Search among 13 films with (010) faces for a net spin moment per atom of 1.58 μB, tolerance 0.06 μB. Method: PBEsol in GPAW 26.7.0, one candidate per run. Density of states near the Fermi level for each candidate, known from earlier calculations:

| candidate | crystal structure | film | DOS within 0.2 eV of the Fermi level (states/eV per atom) |
|---|---|---|---|
| Co2Ni3Si5(010) | – | 8 Å, Co at the surface | 0.5 |
| Co4Rh(010) | Immm | 5.2 Å | 1.6 |
| CoNiRu(010) | Pmm2 | 5.3 Å | 1.6 |
| VWSi3Ge(010) | Amm2 | 6.8 Å | 0.8 |
| FeB(010) | Pnma | 8.8 Å | 0.9 |
| Al3CoNiPt(010) | Amm2 | 4.1 Å | 0.7 |
| Fe3Te4Se2(010) | – | 9 Å, Se at the surface | 0.8 |
| NbWMo3C5(010) | – | 14 Å, Nb at the surface | 0.4 |
| FeTe2(010) | Pnnm | 9.2 Å | 1.0 |
| MgZn2CuO4(010) | – | 11 Å, Cu at the surface | 0.3 |
| Fe2Co3Mo(010) | – | 12 Å, Mo at the surface | 1.2 |
| Fe2SiGe(010) | Pmn2_1 | 11.0 Å | 0.7 |
| MnCoP(010) | Pnma | 5.1 Å | 0.6 |

For films with (010) faces, earlier results show a trend: those with a higher density of states near the Fermi level mostly have a larger net spin moment per atom. The search uses this. Start: VWSi3Ge(010), with a net spin moment per atom of 0.15 μB. Too low, so we look for a higher density of states near the Fermi level. Co4Rh(010) has 1.6 states/eV per atom. It gives 1.59 μB. This crystal fits the target 1.58 μB. The search ends here, after two runs.